This memo records a search among 13 crystals that contain antimony for a volume per atom of 15.44 Å³ within 0.80 Å³, calculating one candidate at a time with MACE-MPA-0 in MACE. The table below gives the mean atomic mass of every candidate, which is known beforehand.

| candidate | mean atomic mass (u) |
|---|---|
| In2Au2SnSb (P-4m2) | 144.0 |
| Sb3Te4 (P6_3/m) | 125.1 |
| Al2Ga2SbN3 (Pm) | 44.6 |
| CuAgSb2Se4 (Pmn2_1) | 91.4 |
| LaFe4Sb12 (Im-3) | 107.3 |
| AlGa3SbAs3 (Cm) | 72.8 |
| Sc2Nb2AlGa3Sb4 (Cm) | 83.2 |
| ScVAl2Sb2 (F222) | 65.6 |
| LiSn2SbO6 (R3) | 46.2 |
| AlIn2Sb3 (P3m1) | 103.7 |
| Sb2CS (P6_3/mmc) | 71.9 |
| Na3SbO4 (P-43n) | 31.8 |
| BiSb7 (R3m) | 132.7 |

Earlier results for crystals that contain antimony show that a higher mean atomic mass mostly goes with a larger volume per atom. This guides the choice among crystals that contain antimony.

First run: In2Au2SnSb, giving 25.83 Å³. The last value is too high. Moving to a lower mean atomic mass, the next candidate is CuAgSb2Se4, with 91.4 u. It gives 26.38 Å³. The rule of thumb fails for CuAgSb2Se4, whose result moved away from the target. The mean atomic mass is not the sole influence. Further candidates follow. Since the value exceeds the target, Na3SbO4 is chosen next for its lower mean atomic mass of 31.8 u. Result: 15.60 Å³. This crystal meets the target of 15.44 Å³ within tolerance. The search ends after three runs.